Find, with PBEsol in VASP, the share of Al replaced by Cu that gives Al (fcc) a mean nearest-neighbour distance of 2.516 Å within 0.020 Å. The calculations can be run at 0, 25, 50, 75 and 100 % and at no other setting.

Start at 0 %, which gives 2.842 Å. Since the first run, at an end setting, already gave a value that is too high, only one side is left. Next: 50 %, giving 2.573 Å. Right direction, not far enough, so 75 % is next: 2.571 Å. Still short of the target, so the next run goes further, to 100 %, and gives 2.523 Å. This is within the tolerance of the target, so the search ends.